**Which of the crystals that contain indium has the transverse speed of sound we want**

I looked for a crystal with a transverse speed of sound of 2.64 km/s, within 0.09 km/s, among 10 crystals that contain indium, working through them one at a time with PET-OMat-S in UPET 0.3.1. For each candidate, the volume per atom is known from earlier calculations. Here they are:

```
candidate      structure  volume per atom (Å³)
In2Ni3Bi2           C2/m                  20.0
Al3In3SbAs2P3         Pm                  25.7
GaIn2As3            P3m1                  27.8
InCo           CsCl type                  15.3
Al2GaIn3N6            Cm                  13.5
Sc2Al3InN6            Cm                  10.3
LiInTe2              R3m                  34.0
Al4In2P5N             Cm                  20.6
AlGaInSb3             Cc                  32.1
InAu2Pd             Pmmm                  18.0
```

Among crystals that contain indium, a larger volume per atom has mostly gone with a lower transverse speed of sound in earlier results, which helped decide which candidate to try.

To begin with I took LiInTe2, which gave 0.86 km/s.

The value fell short, so I went on to Al4In2P5N, whose volume per atom of 20.6 Å³ is smaller. It came out at 3.26 km/s.

On a straight line through the previous two points the target falls at a volume per atom of about 24.1 Å³. Taking the nearest candidate left, Al3In3SbAs2P3 (25.7 Å³), gave 2.69 km/s.

That matches 2.64 km/s, so this crystal is the one the search was after.